We asked at which pressure the change in volume per atom of Al10WMo (P312) reaches −5.231 %, to within 0.300 %, and answered this with r2SCAN calculations in VASP. Runs could be performed only at 4, 8, 12 and 16 GPa.

The first run, at 4 GPa, gives −2.731 %. Because the first run was made at an extreme setting and its value came out too high, the search can move in one direction only. With 8 GPa, the result is −5.127 %. This is within the tolerance of the target, and the search ends here.